What share of Ga replaced by B brings GaAlAs2 (P3m1) to the wanted lattice parameter c

Problem: find the share of Ga replaced by B for which the lattice parameter c of GaAlAs2 (P3m1) is 6.33 Å, within 0.02 Å. Method: calculations with PBEsol, carried out in VASP. Runs are possible at 0, 33.3, 66.7 and 100 % and at no other setting.

The first run, at 0 %, gives 6.59 Å. Next comes 66.7 %, which gives 6.33 Å. It is chosen because the first run, made at the extreme setting, gave a value that was too high, so only settings on the opposite side are left to try. This meets the target: at 66.7 % we obtain 6.33 Å, after two runs in total.